Question: at which share of Se replaced by I does the distance to the site's neighbours of Sb2Se3 (sheet) reach 3.2568 Å, within 0.0040 Å? Calculations with PET-OMat-S+D3(BJ) in UPET 0.3.1 answer it. Runs are possible only at 0, 5.56, 8.33 and 16.67 %.

At 8.33 %, the first run gives 3.2673 Å.

Too high. One run gives no direction, so the second is at 5.56 %, giving 3.2462 Å. Between the neighbouring settings 5.56 % and 8.33 % the result crosses the target 3.2568 Å, yet both miss the tolerance. 8.33 % is the closest, at 3.2673 Å, and a straight line between the two results meets the target at roughly 7.0 %.